One at a time, 9 crystals of space group R-3m that contain oxygen are calculated with PBE in FLEUR until one shows a minimum direct gap of 2.42 eV, within 0.07 eV. The crystal structures had been relaxed with PBEsol before these calculations.

Each candidate's mean atomic mass is known beforehand and appears in the table below.

| candidate | mean atomic mass (u) |
|---|---|
| CaZnO2 | 34 |
| NaTlO2 | 65 |
| KTlO2 | 69 |
| AlAgO2 | 42 |
| RbTlO2 | 80 |
| Sr2SO | 56 |
| CuScO2 | 35 |
| LaCuO2 | 59 |
| Mg3Zn2O5 | 28 |

Since earlier results for crystals of space group R-3m that contain oxygen show a higher mean atomic mass mostly going with a smaller minimum direct gap, the candidates are chosen accordingly.

For AlAgO2, the first candidate, the result is 2.93 eV. That is too high, so a crystal with a higher mean atomic mass comes next: Sr2SO, whose mean atomic mass is 56 u. It gives 2.82 eV. With the result above the target, NaTlO2 is chosen for its higher mean atomic mass of 65 u. It gives 0.81 eV. By a linear estimate from the last two results, the target corresponds to a mean atomic mass of about 58 u. The closest remaining candidate, LaCuO2 at 59 u, gives 2.46 eV. Since this is within the tolerance of the target value, this crystal is the one that was looked for, found after four runs.